## Searching crystals that contain carbon for a given Drude plasma energy

Among 11 crystals that contain carbon, we look for one with a Drude plasma energy of 6.34 eV ± 0.10 eV. Candidates are calculated one by one with PBE in VASP.

Earlier calculations give the Fermi velocity of each candidate:

| candidate | structure | mean Fermi velocity (×10⁵ m/s) |
|---|---|---|
| TiWC | P3m1 | 2.19 |
| ZrVC2 | P4/mmm | 3.88 |
| TiNbCN | R3m | 6.15 |
| TiVC2 | P4/mmm | 4.26 |
| HfNbC2 | P-3m1 | 5.25 |
| VWAsC | R3m | 3.04 |
| NbCrCN | P3m1 | 2.58 |
| LuNiC2 | Amm2 | 3.94 |
| HfCrC2 | R-3m | 2.90 |
| ZrWC2 | P-6m2 | 4.88 |
| TiMoC | P3m1 | 1.98 |

The choice uses a trend from earlier results for crystals that contain carbon: where the Fermi velocity is higher, the Drude plasma energy is mostly higher.

1. The search starts with HfNbC2, which gives 4.54 eV.
2. To raise the result, the next crystal has a higher Fermi velocity: TiNbCN, 6.15 ×10⁵ m/s, giving 6.35 eV.

This crystal meets the target 6.34 eV, and the search ends.